Mean nearest-neighbour distance of CaCu2O3 (Pmmn) versus strain along [100] under uniaxial stress: search for a target value

Runs with SG4 in VASP 6.6.1 determine at which strain along [100] under uniaxial stress the mean nearest-neighbour distance of CaCu2O3 (Pmmn) comes to 1.923 Å, within 0.001 Å. Runs can be made at -3, -1.5, 0, +1.5 and +3 % and at no other settings.

The run at -1.5 % comes first and gives 1.932 Å. Since the value is too high and one point gives no direction, -3 % is tried next, giving 1.941 Å. A straight line through the last two runs reaches the target at about 0.0 %. The nearest available setting, 0 %, gives 1.927 Å. Fitting a straight line to the last two runs puts the target near +0.9 %. At +1.5 %, the nearest available setting, the result is 1.923 Å. The result meets the target of 1.923 Å within tolerance, so the search stops here, after four runs.